Search among crystals that contain aluminium for a target mean nearest-neighbour distance

The question was which of 11 crystals that contain aluminium has a mean nearest-neighbour distance of 1.76 Å, within 0.03 Å. We calculated the mean nearest-neighbour distance for one candidate at a time with PBEsol in Quantum ESPRESSO. The candidates and their already known mean atomic masses were as follows.

| candidate | structure | mean atomic mass (u) |
|---|---|---|
| AlCo | CsCl type | 42.96 |
| AlGa2As2N | Imm2 | 55.05 |
| Al2O3 | I4/mmm | 20.39 |
| Al2Cd | CdI2 type | 55.46 |
| Al4NiCu | C2/m | 38.36 |
| Al3Ga3SbN5 | Cm | 40.16 |
| Al2CuRh | Heusler | 55.10 |
| VAlRe2 | F-43m | 112.59 |
| AlGa3In4N8 | P3m1 | 50.47 |
| InAlN2 | P3m1 | 42.45 |
| YAlN2 | R-3m | 35.98 |

We used a trend from earlier results for crystals that contain aluminium: those with a higher mean atomic mass mostly have a larger mean nearest-neighbour distance.

We started with Al2CuRh, which gave 2.57 Å.

Since the result was too high, we chose Al2O3, with a lower mean atomic mass (20.39 u). Its result was 1.77 Å.

That matched the target of 1.76 Å, and no further crystals were checked.